Target: a transverse speed of sound of 2.892 km/s for Ta3Nb4VN8 (Cm), within 0.020 km/s. Calculations with MACE-MPA-0 in MACE 0.3.16 search over share of N replaced by C. Only the settings 25, 62.5, 75 and 100 % are available for runs.

Starting at 62.5 % gives 3.021 km/s. The value exceeds the target, and the right direction is not yet clear. At 25 %, the result is 3.491 km/s. A linear estimate from the last two runs puts the target near 73 %. The closest setting, 75 %, yields 2.932 km/s. Right direction, too short a step. The next run, at 100 %, gives 2.881 km/s. That is close enough to 2.892 km/s, within tolerance, so no further run is made. By interpolation, about 94.6 % would give exactly 2.892 km/s.